Here the biaxial strain in the (111) plane is varied until the volume per atom of MgZnAl4O8 (F-43m) comes to 9.929 Å³, allowing 0.010 Å³ either way. Each run is a CHGNet 0.3.0 calculation in the chgnet package. Of all the settings one might want, only -0.75, 0, +0.75 and +1.5 % can actually be computed.

A first run at 0 % comes out at 9.742 Å³. So far the result is too low, and because stretching a crystal usually gives it more volume, the search moves to +0.75 %. That run gives 9.833 Å³.

A straight line through the last two runs reaches the target at about +1.54 %. The nearest available setting is +1.5 %, which gives 9.927 Å³. That counts as a match for the target, and the search is finished after three runs.

For reference, the table below lists every run from above in the order they were run.

```
strain (%)	volume per atom (Å³)
0	9.742
0.75	9.833
1.5	9.927
```